Selecting crystals that contain magnesium by their bulk modulus

We sought the crystal among 10 crystals that contain magnesium whose bulk modulus is 126.21 GPa, within 5.00 GPa. The bulk modulus was calculated for one candidate at a time with SevenNet-l3i5 in SevenNet 0.13.0.

The following table reports, for each candidate, the volume per atom obtained in earlier calculations.

<table>
<tr><th>candidate</th><th>structure</th><th>volume per atom (Å³)</th></tr>
<tr><td>Mg6TeS5</td><td>P3m1</td><td>24.77</td></tr>
<tr><td>Mg2AlGa3O8</td><td>R-3m</td><td>10.53</td></tr>
<tr><td>MgZnSi2O6</td><td>Cm</td><td>9.82</td></tr>
<tr><td>Mg2TeSe</td><td>P4/mmm</td><td>23.79</td></tr>
<tr><td>Ca2MgZn3O6</td><td>R3</td><td>13.99</td></tr>
<tr><td>Mg2GeSnO6</td><td>Cm</td><td>12.24</td></tr>
<tr><td>MgZnPt</td><td>Imma</td><td>16.63</td></tr>
<tr><td>Li4Mg2GaAu</td><td>R3m</td><td>17.37</td></tr>
<tr><td>Na4MgCdCl8</td><td>P2/m</td><td>23.82</td></tr>
<tr><td>MgSc3ZnAlO8</td><td>R3m</td><td>11.61</td></tr>
</table>

Among crystals that contain magnesium, a larger volume per atom mostly goes with a lower bulk modulus, according to earlier results. We use this to guide the search.

For the first candidate, Ca2MgZn3O6, the bulk modulus came out as 98.40 GPa. The last result fell short of the target. We therefore moved to a smaller volume per atom and calculated Mg2AlGa3O8 (10.53 Å³), obtaining 165.60 GPa. A linear estimate from the last two results places the target near a volume per atom of 12.56 Å³. The closest remaining candidate is Mg2GeSnO6 (12.24 Å³), which gave 106.48 GPa. A straight line through the last two results puts the target at a volume per atom of about 11.67 Å³. Of the remaining candidates, MgSc3ZnAlO8 comes nearest, at 11.61 Å³, and it gave 148.56 GPa. After four runs, no candidate met the search criterion. The values obtained, together with the selection rule, place the volume per atom of the sought crystal between 11.61 Å³ and 12.24 Å³. No remaining untested crystal has a volume per atom in that range. The nearest value, 106.48 GPa, was obtained for Mg2GeSnO6.